Goal: a work function of 3.649 eV, within 0.060 eV, among 10 films that contain silicon. Candidates are run singly with PBEsol in the unnamed plane-wave code. For each candidate, the mean nearest-neighbour distance is available from earlier calculations. The values are as follows.

| candidate | crystal structure | film | mean nearest-neighbour distance (Å) |
|---|---|---|---|
| Ti3Mn3Rh3SiGe2(110) | – | 13 Å, Si at the surface | 2.515 |
| ScZr3Hf4Si8(001) | – | 12 Å, Sc at the surface | 2.544 |
| W2MoSiGe5(001) | C2 | 6.7 Å | 2.555 |
| WSiGe(100) | I4mm | 4.9 Å | 2.510 |
| BaSi2(11-20) | P6/mmm | 4.1 Å | 2.679 |
| Ta2NbSi2Ge4(001) | – | 13 Å, Ge at the surface | 2.610 |
| WSiC2(11-20) | R3m | 9.3 Å | 1.894 |
| TiNbSi4(010) | Amm2 | 5.3 Å | 2.484 |
| WMo2Si6(001) | C222 | 6.6 Å | 2.518 |
| Zr2SiC(010) | Pmc2_1 | 10.1 Å | 2.329 |

For films that contain silicon, earlier results link a larger mean nearest-neighbour distance to a smaller work function in most cases. This trend guides which candidate comes next.

The first candidate is W2MoSiGe5(001), with a work function of 4.501 eV. The value is too high. BaSi2(11-20), whose mean nearest-neighbour distance is larger at 2.679 Å, gives 3.295 eV. A straight-line estimate gives a mean nearest-neighbour distance of about 2.643 Å. Of the remaining candidates, Ta2NbSi2Ge4(001) at 2.610 Å is nearest. Result: 4.382 eV. The search rule, applied to the data collected, narrows the required mean nearest-neighbour distance to between 2.610 Å and 2.679 Å. None of the candidates still untested lies inside these limits. BaSi2(11-20) came closest, with 3.295 eV. The search is therefore stopped without a crystal that meets the target of 3.649 eV.